Task: find which of 11 crystals of space group P4/mmm has a transverse speed of sound of 2.90 km/s, within 0.06 km/s. The transverse speed of sound is calculated for one candidate at a time, with PET-OMat-S in UPET.

Mean nearest-neighbour distance for each candidate, known from earlier calculations:

```
candidate	mean nearest-neighbour distance (Å)
Cr3Re	2.537
CoPdSi4	2.354
Co5Ni2Pt3	2.560
Ca2TiCrO6	2.071
NaLaSbI	3.259
CoPtSi4	2.360
TiRu2W	2.651
NbAl3Mo4	2.654
Pb2TeS	3.156
Nb3W	2.840
Ga2RhRu	2.624
```

Earlier results on crystals of space group P4/mmm are used here. In that group, the transverse speed of sound is mostly lower where the mean nearest-neighbour distance is larger.

We start with Ca2TiCrO6. Result: 4.15 km/s.

Above target. Next candidate: Ga2RhRu, whose mean nearest-neighbour distance is larger at 2.624 Å. Result: 2.86 km/s.

This is the crystal that was looked for. The search ends after two runs.